This memo sets out a search for the share of Se replaced by S giving Ga2TeSe2 (I4_1md) a formation energy of -0.50 eV/atom within 0.01 eV/atom, using PBEsol calculations in the unnamed plane-wave code. Runs are limited to 0, 25, 50, 75 and 100 %, and no intermediate settings are available.

At 100 % the result is -0.57 eV/atom. The initial run was made at a limit of the range, and its value is below the target. With only one side left to explore, the next run is 75 %. The result is -0.55 eV/atom. That was in the right direction but short of the target. Going further, to 50 %, gives -0.52 eV/atom. The last two runs, joined by a straight line, point to about 33 %. The run at 25 %, the nearest available, gives -0.50 eV/atom. That lies within tolerance, and no further runs are needed.